Which of 12 crystals of space group Cm has a Young's modulus of 82.26 GPa, within 6.00 GPa? To answer this, we calculated the Young's modulus of the candidates one at a time, with PBEsol in VASP. Previous calculations provide the mean nearest-neighbour distance for all candidates, which are summarised in the table that follows.

| candidate | mean nearest-neighbour distance (Å) |
|---|---|
| AlIn2As2P | 2.4598 |
| In2Se2S | 2.5357 |
| Sn3TeSeS | 2.9147 |
| Ga2Se2S | 2.3484 |
| Sc3GaN4 | 2.0411 |
| Cd4Se3S | 2.5838 |
| Al2GaPN2 | 1.9825 |
| ZnCd3Te2SeS | 2.5234 |
| Zn3CdSe4 | 2.4662 |
| Al2Se2S | 2.3317 |
| Mg6Sb3As | 2.7793 |
| YScIn2N4 | 2.2833 |

Among crystals of space group Cm, a larger mean nearest-neighbour distance has generally gone together with a lower Young's modulus in earlier results, so the search was steered accordingly.

We began with Mg6Sb3As and obtained a Young's modulus of 39.44 GPa.

The result was too low. We therefore chose a candidate with a smaller mean nearest-neighbour distance, Cd4Se3S with 2.5838 Å, and obtained 41.63 GPa.

With the value below the target, we moved to AlIn2As2P, whose mean nearest-neighbour distance of 2.4598 Å is smaller, and found 83.47 GPa.

The search therefore stopped with this crystal as the one being looked for.